This search looks for the strain along [100] under uniaxial stress that gives SiGe2Sn (Cm) a uniaxial stress of 1.55 GPa, to within 0.30 GPa. Each run is a GFN1-xTB calculation in tblite. The possible settings are -3, -1.5, +1.5 and +3 %. Values between them were not calculated.

The first run is made at −3 %. The result is −2.67 GPa. The result so far was too low. Since more stretching needs more tensile stress, the next run used −1.5 %. It gave −1.37 GPa. The last two runs define a straight line. It meets the target at about +1.9 %. The next run is at +1.5 %, the nearest setting. The result is 1.37 GPa. This is within the tolerance, and the search ended.

The runs are collected in the table below. They are listed in the order in which they were carried out.

\begin{tabular}{lr}
\hline
strain (\%) & uniaxial stress (GPa) \\
\hline
-3 & -2.67 \\
-1.5 & -1.37 \\
1.5 & 1.37 \\
\hline
\end{tabular}